Here the task is to find, among 12 crystals of space group Cm, a crystal whose minimum direct gap is 2.98 eV, with a tolerance of 0.20 eV. Each candidate is calculated separately with GLLB-SC, running GPAW. For the structures I relied on a prior relaxation with PBEsol, a separate method from the one behind these numbers.

I already know the mean atomic mass of all candidates. Here it is:

| candidate | mean atomic mass (u) |
|---|---|
| Sc2TiSiO7 | 25 |
| Ge2SeS | 64 |
| Y2ScAlGaN5 | 39 |
| Si5GeC6 | 24 |
| SiGe3Sn2N8 | 43 |
| Ge3SnTe4 | 106 |
| Si5Ge6Sn | 58 |
| TiSn3Se2S6 | 63 |
| Ga5InAs6 | 76 |
| AlBN2 | 16 |
| Ga3AlN4 | 37 |
| Zn3CdHgTe5 | 115 |

Among crystals of space group Cm, a higher mean atomic mass has mostly gone with a smaller minimum direct gap in earlier results, so I let that steer the search.

For TiSn3Se2S6, the first candidate, I find 0.86 eV. The result is too low. The next candidate should have a lower mean atomic mass, so I take Sc2TiSiO7, with 25 u, and obtain 6.85 eV. A linear estimate from the last two runs gives a mean atomic mass of about 50 u. The closest candidate still available is SiGe3Sn2N8, at 43 u, and it comes out at 2.21 eV. A straight line through the last two results puts the target at a mean atomic mass of about 40 u. Of the crystals left, Y2ScAlGaN5 comes nearest, at 39 u, and it gives 3.04 eV. That meets the target 2.98 eV within the tolerance, so the search ends with this crystal.